### Locating the strain along [010] under uniaxial stress that gives TaVN2 (Imm2) a chosen mean nearest-neighbour distance

Target: a mean nearest-neighbour distance of 2.074 Å for TaVN2 (Imm2), within 0.001 Å. The setting varied is strain along [010] under uniaxial stress, and each run uses PET-OMAD-S in UPET 0.3.1. Calculations are restricted to -4.5, -3, -1.5 and 0 %, with no values in between.

The search starts at 0 %, which gives 2.100 Å.

-3 % is chosen next because the value is too high and stretching a crystal usually moves its atoms apart. It gives 2.082 Å.

A straight line through the last two runs reaches the target at about -4.3 %. The nearest available setting is -4.5 %, which gives 2.074 Å.

That meets the target of 2.074 Å within the tolerance, and the search stops after three runs.